Target density of Co4NiSi10 (R-3m): scan over biaxial strain in the (10-10) plane

The question was at which biaxial strain in the (10-10) plane the density of Co4NiSi10 (R-3m) would come to 5.094 g/cm³, with a tolerance of 0.010 g/cm³. Calculations with PET-OMat-S in UPET were used to answer it. The available settings were -4.5, -3, -1.5 and 0 %, and no runs were made at other values.

A first run was made at -1.5 %. It gave 5.024 g/cm³. The value at that point was too low. Since stretching a crystal usually lowers its density, the next run used -4.5 %, which gave 5.146 g/cm³. A linear estimate from the last two runs put the target at about -3.2 %, so we ran at -3 %, the closest setting available. It gave 5.091 g/cm³. That result was close enough to 5.094 g/cm³, so the search stopped after three runs.